## Search over biaxial strain in the (001) plane for a specified basal-plane Drude plasma energy of Al (fcc)

We require the biaxial strain in the (001) plane that brings the basal-plane Drude plasma energy of Al (fcc) to 12.306 eV (tolerance 0.010 eV). Runs were made with the unnamed code at the PBEsol level. The settings that can be calculated are -1.5, -0.75, +0.75 and +1.5 %. Values in between cannot be run.

Starting at +0.75 %, the value obtained is 12.531 eV.

The value is above the target. With only one point the direction is unknown, so we tried -0.75 %, which gives 12.410 eV.

On a linear estimate the target lies at roughly -2.04 %, so the next run was at -1.5 %. It gives 12.310 eV.

That is close enough to the target, and the search stops at this point.